**The maximum zone-centre phonon frequency without LO shift of crystals of space group P4mm and the selection of a candidate**

To find which of 9 crystals of space group P4mm reaches a maximum zone-centre phonon frequency without LO shift of 376.2 cm⁻¹ within 8.0 cm⁻¹, the candidates are calculated one by one with PET-OMAD-S in UPET. The table below lists the volume per atom of each candidate, taken from earlier calculations.

| candidate | volume per atom (Å³) |
|---|---|
| Hf2CdAg | 19.858 |
| Ti2CuAg | 15.117 |
| Ti3Ta2Al11 | 15.597 |
| Rb2Cu2TeSe | 26.130 |
| K2Cu2TeSe | 24.179 |
| Al3CoNiRu | 12.105 |
| InCuSn | 20.387 |
| Na2Cu2TeSe | 20.298 |
| Li2Cu2TeSe | 17.023 |

Earlier results for crystals of space group P4mm show that those with a larger volume per atom mostly have a lower maximum zone-centre phonon frequency without LO shift. This guides the choice among the candidates.

For Ti3Ta2Al11, the first candidate, the maximum zone-centre phonon frequency without LO shift comes out as 346.9 cm⁻¹. The result is too low, so the next candidate should have a smaller volume per atom: Ti2CuAg, at 15.117 Å³, which gives 301.9 cm⁻¹. Moving away from the target, the result for Ti2CuAg runs against the rule of thumb, and volume per atom evidently is not all that counts. The search goes on. With the value too low, Al3CoNiRu follows, having a smaller volume per atom of 12.105 Å³. It gives 380.9 cm⁻¹. With this result inside the tolerance, the search among crystals ends after three runs.